Using PBE+D3(BJ) in CP2K, we search for the strain along [1-100] under uniaxial stress that brings the volume per atom of SnS2 (CdI2 type) to 22.50 Å³, accepting any result within 0.01 Å³. The setup allows runs at -1, -0.5, 0, +0.5 and +1 % only, and nothing in between.

The search begins at 0 %, with a result of 22.42 Å³. Our current value was too low. Physics helps here: stretching a crystal usually gives it more volume. That fixes the side of the next setting, +1 %, and the run there gave 22.51 Å³. This lies close enough to the target value of 22.50 Å³, so no further runs are needed. Interpolated between the calculated points, the value 22.50 Å³ is reached at roughly +0.889 %.